This record follows a search for the biaxial strain in the (11-20) plane that brings the volume per atom of NaMg14Nb (P-6m2) to 22.987 Å³, within 0.060 Å³. All runs used PBEsol in VASP 6.6.1. Keep in mind that runs exist for -1.5, 0, +1.5 and +3 % only.

The search begins with a run at 0 %. The result is 22.103 Å³. The value so far is too low. Since stretching a crystal usually gives it more volume, the next run moves to +1.5 %, which gives 22.483 Å³. A straight line through the two latest points meets the target at roughly +3.5 %, so the next run is at the nearest available setting, +3 %. It yields 23.002 Å³. This is within the tolerance, so the search stops here.